The band gap of InAs (zinc blende) is to be brought to 0.21 eV, with a tolerance of 0.02 eV, by varying the pressure. All values are obtained from r2SCAN calculations in the unnamed plane-wave code. Calculations can be carried out at the following settings only: -1, 0, 0.9, 2.1, 9 and 30 GPa.

The search is begun at 30 GPa, where 1.34 eV is found. The first run was made at the extreme setting, and the value obtained is too high. Only settings on one side remain, so 2.1 GPa is taken next. It gives 0.27 eV. The linear estimate from the last two runs is about 0.54 GPa. Since 0.9 GPa is the nearest available setting, it is chosen, and it gives 0.16 eV. The search is ended without success. Although 0.21 eV is bracketed by the results for 0.9 GPa and 2.1 GPa, both lie outside the tolerance. The best available setting is 0.9 GPa, with 0.16 eV, while interpolation suggests that the target would be reached at about 1.45 GPa.